For TiSe2 (single layer), I'm looking for the biaxial strain in its plane that gives a density of states near the Fermi level of 0.24 states/eV per atom ± 0.01 states/eV per atom, using PBEsol in GPAW 26.7.0. The settings we could run are -3, -1.5, 0, +1.5 and +3 %. Nothing in between was computed.

At −3 % the result is 0.36 states/eV per atom. The value from the first run is too high, and that run used the end setting of the range. So the only settings worth trying are on the opposite side. With 0 % the result is 0.31 states/eV per atom. A straight line through the last two runs reaches the target at about +4.2 %. The nearest available setting is +3 %, which gives 0.24 states/eV per atom. That is within the tolerance, so the search stops here.